Question: at which biaxial strain in the (0001) plane does the density of CoNi3 (R-3m) reach 9.565 g/cm³, within 0.030 g/cm³? Answered with PBEsol calculations in SIESTA. The available settings are -1.5, 0, +1.5 and +3 %, and no runs can be made at other values.

Initial setting +3 % gives 8.988 g/cm³. The value so far is too low. Since stretching a crystal usually lowers its density, the next setting is 0 %, which gives 9.371 g/cm³.

Drawing a straight line through the last two results gives about −1.5 %. −1.5 % is the nearest setting and yields 9.581 g/cm³. That lies close enough to the target of 9.565 g/cm³, and the search stops here after three runs.